This search looks for the biaxial strain in the (001) plane that gives AgP2 (P2_1/c) a band gap of 1.063 eV, within 0.020 eV. All runs use HSE06@PBE in GPAW. The crystal structures were relaxed beforehand with PBEsol. The available settings are -2, 0, +1 and +2 %. No others can be run.

At 0 %, the first calculation gives 1.259 eV. The value lies above the target. A second run at +2 % should show the direction. It gives 1.013 eV. The target lies between the results at 0 % and +2 %. The next run is at +1 %, between the two. It gives 1.132 eV. The target 1.063 eV lies between the results for +1 % and +2 %. These two are neighbours among the available settings. Both results are outside the tolerance. The closest is +2 %, at 1.013 eV. Linear interpolation puts the target at about +1.6 %.